Search over strain along [1-100] under uniaxial stress for a target density in ReB2 (P6_3/mmc)

Using VASP with PBEsol, we locate the strain along [1-100] under uniaxial stress at which ReB2 (P6_3/mmc) reaches a density of 12.726 g/cm³ to within 0.020 g/cm³. The available settings are limited to -2, -1, 0, +1 and +2 %.

Our starting point is +1 %, with a result of 12.653 g/cm³.

So far the result is too low. From physics, stretching a crystal usually lowers its density. This points to -1 %, and the run gives 12.823 g/cm³.

A straight line through the last two runs reaches the target at about +0.1 %. The nearest available setting is 0 %, which gives 12.737 g/cm³.

This value is within the tolerance, which ends the search.